For 13 crystals of space group P3m1, the question is which one has a density of 12.1 g/cm³ within 0.3 g/cm³. Runs use PET-MAD-S 1.6 with UPET 0.3.1, one crystal at a time. The candidates and their mean atomic masses, known in advance:

| candidate | mean atomic mass (u) |
|---|---|
| Si3GeSn2 | 66 |
| GaInSb2 | 107 |
| TaSiGe2 | 89 |
| Al12CuAgIr2 | 55 |
| ScGa2B3N6 | 25 |
| InAuPtSn | 156 |
| NbWSiC | 79 |
| Mg2Zn2SeS3 | 44 |
| Si7Sn | 39 |
| Ga3PN2 | 45 |
| Al2GaB3Sb6 | 74 |
| AlIn5As6 | 88 |
| SiGe2Pb | 95 |

Within crystals of space group P3m1, earlier data link a higher mean atomic mass with a higher density in most cases. This guides the choice, and the rule is not applied beyond crystals of space group P3m1.

The first candidate is Al12CuAgIr2, with a density of 5.8 g/cm³.

Too low: the search moves to a higher mean atomic mass, choosing InAuPtSn (156 u). The result is 12.1 g/cm³.

With this result the crystal meets the target of 12.1 g/cm³, after two runs in all.